The target is a density of 3.657 g/cm³ for NaScO2 (R-3m), within 0.010 g/cm³, and the setting to find is the biaxial strain in the (0001) plane. The runs used PBEsol in VASP. The available settings for runs are -1.5, 0, +1.5 and +3 %, and no others.

The first run, at 0 %, gives 3.570 g/cm³. The value so far is too low. Since stretching a crystal usually lowers its density, the next run was −1.5 %, which gave 3.654 g/cm³. This lies within the tolerance of the target, which ends the search.